There are 9 candidates, all of them crystals of space group P4/mmm that contain oxygen. We want one with a band gap of 2.582 eV, accurate to 0.100 eV. The calculations use r2SCAN+rVV10, run in the unnamed code. The crystal structures were relaxed beforehand with PBEsol. Each candidate's mean atomic mass is given below. These values are known before the search begins.

| candidate | mean atomic mass (u) |
|---|---|
| BaHfIn2O6 | 64.1 |
| La2LuAlO6 | 57.6 |
| BaHfTi2O6 | 50.8 |
| La2ScAlO6 | 44.6 |
| BaSc2HfO6 | 50.2 |
| Ru2SnPb3O9 | 72.4 |
| BaHfFe2O6 | 52.4 |
| Ti2SnPbO6 | 51.8 |
| BaHfAl2O6 | 46.6 |

Earlier results for crystals of space group P4/mmm that contain oxygen show a trend. Those with a higher mean atomic mass mostly have a smaller band gap. We use this to guide the choice. A first calculation for BaHfTi2O6 yields a band gap of 0.000 eV. That value is too low. A lower mean atomic mass should help, so we try La2ScAlO6 (44.6 u). The result is 3.395 eV. We draw a straight line through the last two results. It reaches the target near a mean atomic mass of 46.1 u. The closest candidate left is BaHfAl2O6 (46.6 u), which gives 2.536 eV. The tolerance is met. We have found the crystal after three runs.